For Zr2Au (I4/mmm), the aim is a work function of 3.440 eV, within 0.002 eV. The thickness of a film with (100) faces is varied, and each setting is calculated with PBE in VASP 6.6.1. No settings other than 5, 6.6, 8.3 and 9.9 Å can be run.

Starting at 6.6 Å, the calculation returns 3.536 eV. This value is too high. One run does not show which way to move, so a second run is made at 9.9 Å. It gives 3.441 eV. With this value the target is reached within the tolerance. The search is complete.